For SrMgHfTiO6 (F-43m), the task is to locate the pressure that gives a lattice parameter a of 7.8989 Å, with a tolerance of 0.0100 Å. The runs are done with PBE in CP2K 2026.2. The calculations can only be run at the following settings: 0, 2, 4 and 8 GPa.

The first run, at 0 GPa, gives 7.9876 Å. Our current result is too high. We know from physics that pressure usually shortens the lattice parameters. This points to 2 GPa as the next setting, and the calculation gives 7.9570 Å. The linear estimate from the last two runs is about 5.8 GPa. The nearest available setting is 4 GPa, and there the value is 7.9278 Å. The direction is right, but the target has not been reached. The next run, at 8 GPa, yields 7.8734 Å. Since 4 GPa and 8 GPa are adjacent settings and the target of 7.8989 Å lies between their results, the search cannot be refined any further. Neither result is within the tolerance. We report 8 GPa as the closer one, with 7.8734 Å. Drawing a straight line between the two results, the target would be reached at about 6.1 GPa.